## A screen of crystals of space group P3m1 by mean nearest-neighbour distance

To find a crystal with a mean nearest-neighbour distance of 1.840 Å, within 0.030 Å, candidates from a set of 10 crystals of space group P3m1 are calculated one by one. The calculations use PET-MAD-S 1.6 in UPET. Each candidate's mean atomic mass was available from the start and is listed below.

```
candidate    mean atomic mass (u)
ZnBeS2                      34.63
TaW2Mo2C5                   80.06
HfMoCN                      75.11
Hg2PCl                     116.90
Mg2Cd2TeSe3                 79.74
Si9Ge7                      47.57
Al3PN4                      20.99
CuBiNF                      76.38
Zn5HgTe5S                   99.80
ScAl4InN6                   29.31
```

Earlier results for crystals of space group P3m1 show that those with a higher mean atomic mass mostly have a larger mean nearest-neighbour distance. This guides the choice of candidates. First, ZnBeS2 is calculated. Its mean nearest-neighbour distance is 2.165 Å. To bring the result down, the search picks a crystal with a lower mean atomic mass: Al3PN4 (20.99 u). It gives 1.857 Å. The search stops here, since this crystal is the one that was looked for.